The question is which of 11 crystals that contain cobalt has a minimum direct gap of 1.60 eV, within 0.10 eV. I calculate the minimum direct gap for one candidate at a time with HSE06 in VASP 6.6.1. For the structures, I used those obtained earlier by relaxation with PBEsol. The candidates and their known mean atomic masses:

\begin{tabular}{lrr}
\hline
candidate & structure & mean atomic mass (u) \\
\hline
TiAlFeCo & F-43m & 47.41 \\
NbCoO4 & C2/m & 35.97 \\
CoSbS & P2\_13 & 70.92 \\
TiCoP & half-Heusler & 45.92 \\
LaCo3B4O12 & R32 & 27.55 \\
LiAlCo4Se8 & F-43m & 64.39 \\
VCoSi & half-Heusler & 45.99 \\
NaCoO2 & R-3m & 28.48 \\
TiCoAs & half-Heusler & 60.57 \\
LiCoO2 & P6\_3mc & 24.47 \\
CoAsS & P2\_13 & 55.30 \\
\hline
\end{tabular}

Among crystals that contain cobalt, a higher mean atomic mass has mostly gone with a smaller minimum direct gap in earlier results. I let this guide my choice.

1. My first calculation is for TiCoP. It gives 3.13 eV.
2. The last value is too high. I continue with CoSbS, whose mean atomic mass of 70.92 u is higher, and get 1.62 eV.

That matches the target of 1.60 eV within the tolerance, and I stop after two runs.